**Selecting from crystals that contain selenium by their minimum direct gaps**

The aim of this search is to find which of 11 crystals that contain selenium has a minimum direct gap of 0.85 eV, within 0.03 eV. The minimum direct gap is calculated with PBE+D3(BJ) in GPAW for one candidate at a time.

For each candidate, the volume per atom is already known from earlier calculations. These values are listed below.

| candidate | structure | volume per atom (Å³) |
|---|---|---|
| GaSe | P6_3/mmc | 24.647 |
| Ga6In2Te3Se5 | P3m1 | 27.731 |
| W2Mo2Se5S3 | Pm | 18.878 |
| Ga2CdSe4 | I-4 | 25.506 |
| ZrHf2Se5S | P3m1 | 23.837 |
| W2SeS3 | Pmm2 | 18.014 |
| ZnPbSe2 | R3m | 28.113 |
| MoTeSe | P3m1 | 21.756 |
| ZrHf2Se6 | P-3m1 | 24.269 |
| GaIn3Se3S | Cm | 27.141 |
| Cd2TeSe | P-4m2 | 31.265 |

Earlier results for crystals that contain selenium indicate that a larger volume per atom mostly goes together with a smaller minimum direct gap. The choice of candidates was based on this.

For Ga6In2Te3Se5, the first candidate, the minimum direct gap is 0.35 eV. This is too low, so a crystal with a smaller volume per atom is tried next: ZrHf2Se5S, whose volume per atom is 23.837 Å³. It gives 0.88 eV. The result agrees with the target of 0.85 eV within the tolerance, and the search among the crystals ends here.